**Setting the electron affinity of AlCl3 (C2/m) by varying the number of layers**

We look for the number of layers that brings the electron affinity of AlCl3 (C2/m) to 1.709 eV, allowing a tolerance of 0.010 eV. The calculations use PBE0@PBE in GPAW. The geometries used here come from an earlier relaxation with PBE+D3(BJ). Since calculations could be done at 1, 2, 3 and 5 layers only, the question must be answered among these values.

The search opens with a run at 1 layer, which gives 1.503 eV.
Starting from the end of the range gave a value that was too low. That leaves settings on one side only. With 2 layers the result is 1.641 eV.
Still short of the target, we push on to 3 layers, where the result is 1.702 eV.
The result is therefore acceptable and no further runs are needed.